To establish the strain along the line at right angles to a shortest lattice vector under uniaxial stress at which the maximum zone-centre phonon frequency without LO shift of ZrHfO4 (single layer) equaled 660.7 cm⁻¹ to within 0.8 cm⁻¹, a series of PET-MAD-S 1.6 calculations was run in UPET 0.3.1. Only the settings -1, 0, +1 and +2 % were available for the calculations.

The starting point was 0 %, with a result of 655.4 cm⁻¹.

The first value was too low. To find the direction of change, a run at −1 % was added, yielding 661.0 cm⁻¹.

This met the target of 660.7 cm⁻¹ within the tolerance, completing the search after two runs.

Interpolation between the runs indicated that exactly 660.7 cm⁻¹ would be reached at about −0.95 %.